Searching crystals of four elements for a chosen minimum direct gap

The task is to find which of 12 crystals of four elements has a minimum direct gap of 1.51 eV, to within 0.09 eV. Calculations with LDA in VASP give the minimum direct gap of one candidate at a time. All calculations start from structures that PBE had already relaxed. The following table gives the known mean atomic mass of all candidates.

```
candidate           mean atomic mass (u)
BaZr2SnO6 (Pmm2)                   53.45
NaLiI6O16 (P-4)                    43.64
Sr2TiPbO6 (P4/mmm)                 52.63
ZrTiN2O (Cc)                       36.62
Ca2ZrTiO6 (Pmm2)                   31.52
Sr2TaInO6 (P4/mmm)                 56.70
Li2ZnSnS4 (I-42m)                  40.78
Al2SiGeO7 (Cm)                     24.24
LiTa2AgO6 (R3)                     57.27
Hf2SeSF4 (P4/mmm)                  68.00
KIn2AgTe4 (I-4)                   110.88
K2TaNbO6 (P4/mmm)                  44.80
```

The search draws on a trend among crystals of four elements: in earlier results, those with a higher mean atomic mass mostly show a smaller minimum direct gap. First in line is KIn2AgTe4, with a calculated minimum direct gap of 0.31 eV. To raise the result, the next candidate is Hf2SeSF4, whose mean atomic mass of 68.00 u is lower. It gives 1.16 eV. A linear estimate calls for a mean atomic mass of about 50.34 u. The nearest candidate still untried is Sr2TiPbO6, at 52.63 u, and its result is 0.79 eV. For Sr2TiPbO6, the value moves the wrong way despite its mean atomic mass, which shows the limits of the rule of thumb. The search continues. To raise the result, the next candidate is ZrTiN2O, whose mean atomic mass of 36.62 u is lower. It gives 1.76 eV. The linear estimate from the two latest results points to a mean atomic mass near 40.75 u. The closest remaining candidate is Li2ZnSnS4, at 40.78 u, which yields 1.55 eV. With this result, the search has found the crystal it looks for.